Finding the pressure that gives NaAu2 (cubic Laves) a chosen mean nearest-neighbour distance

At what pressure does the mean nearest-neighbour distance of NaAu2 (cubic Laves) come to 2.94 Å, within 0.01 Å? To answer this, we carried out PBE calculations with CP2K. The setting can take only the values 0, 2.5, 5, 7.5 and 10 GPa, and no other values were available for the calculations.

A first run at 0 GPa gives 2.97 Å. Our value is too high. We know that pressure usually brings the atoms closer together, so the next setting to try is 5 GPa, and it yields 2.91 Å. A straight line through the last two runs reaches the target at about 2.5 GPa. The nearest available setting is 2.5 GPa, which gives 2.94 Å. This value is close enough to the target of 2.94 Å, and no further runs are needed.